Adjusting thickness of a film with (11-20) faces to reach a target minimum direct gap for LiScS2 (P-6m2)

At which thickness of a film with (11-20) faces does the minimum direct gap of LiScS2 (P-6m2) come to 1.172 eV within 0.050 eV? This was determined from a series of PBEsol calculations performed with GPAW. Runs are available at 4.3, 8.7, 13 and 17.4 Å and at no other settings.

We began at 13 Å, which yields 1.313 eV.

As the result lies above the target and one point alone does not show which way to proceed, we tried 8.7 Å next, obtaining 1.589 eV.

This moves away from the target. Going in the opposite direction to 17.4 Å yields 1.146 eV.

This meets the target within the tolerance, and the search is therefore complete.